This search looked for the share of S replaced by Se at which GaAg2BS4 (I-4) had a volume per atom of 21.0 Å³, within 0.2 Å³. All runs used r2SCAN+D3(BJ) in the unnamed code. The available settings were 0, 25, 50, 75 and 100 %, and no runs were made at other values.

At 0 %, the first calculation gave 18.5 Å³.

The opening run sat at one end of the range of settings, and its result was too low. That left settings on one side only, and the run at 50 % that followed gave 19.9 Å³.

From the last two runs, a linear estimate placed the target near 89 %. We used the closest available setting, 100 %, and obtained 21.6 Å³.

Drawing a straight line through the last two results gave about 82 % for the target. The run at 75 %, the nearest possible setting, gave 20.6 Å³.

The target of 21.0 Å³ lay between the results for 75 % and 100 %, but neither came within the tolerance. The closest was 75 %, with 20.6 Å³. A straight line between the two results reached the target at about 85 %.